Pressure required for a target lattice parameter a in TiSiO4 (I4_1md)

For TiSiO4 (I4_1md), the pressure is sought at which the lattice parameter a equals 6.1800 Å to within 0.0030 Å. The runs are done with PBE in VASP 6.6.1. Runs are available only at 0, 1.5, 3, 4.5 and 6 GPa.

A first calculation at 0 GPa yields 6.2455 Å. It is known that pressure usually shortens the lattice parameters. The value so far being too high, 3 GPa was chosen next and gave 6.2115 Å. A linear estimate points to roughly 5.8 GPa, so the next run is at the nearest setting, 6 GPa. It gives 6.1804 Å. After three runs, the setting 6 GPa gives 6.1804 Å, which meets the target of 6.1800 Å.